# Searching among crystals of four elements for a given band gap

Which of 16 crystals of four elements has a band gap of 1.0 eV, within 0.1 eV? The band gap is calculated for one candidate at a time with HSE06 in VASP 6.6.1. For each candidate, the volume per atom is already known from earlier calculations:

| candidate | volume per atom (Å³) |
|---|---|
| ZnAgAsO4 (I-4) | 15.2 |
| ScAlIn2N4 (Cmmm) | 11.2 |
| Ba3SrNi4O8 (Imm2) | 15.3 |
| Ba4BiPS (I4mm) | 41.6 |
| AlCdNO (Pmc2_1) | 12.8 |
| TaNbIn2O8 (P2) | 12.1 |
| In6Te2SeS12 (I4/m) | 26.5 |
| InB4Sb4P (I-4) | 18.8 |
| Ca6SiSnO2 (Fm-3m) | 21.7 |
| Al4GaAs3N2 (I-4m2) | 17.1 |
| ZnCu2GeS4 (I-42m) | 18.8 |
| Cu2ZnSnS4 (I-42m) | 20.1 |
| MgHg3Se2S2 (R3m) | 26.9 |
| MgVSbO6 (Cm) | 11.7 |
| Ti2SnPbO6 (I4mm) | 13.5 |
| Ga2BAs2P (Imm2) | 18.5 |

For crystals of four elements, earlier results suggest that the band gap is mostly smaller where the volume per atom is larger. The choice of candidates follows this trend.

Starting with TaNbIn2O8, the band gap comes out at 5.0 eV.

The result is above the target. The next candidate, Ba4BiPS, has a larger volume per atom of 41.6 Å³ and gives 1.0 eV.

This is the crystal the search was looking for, found after two runs.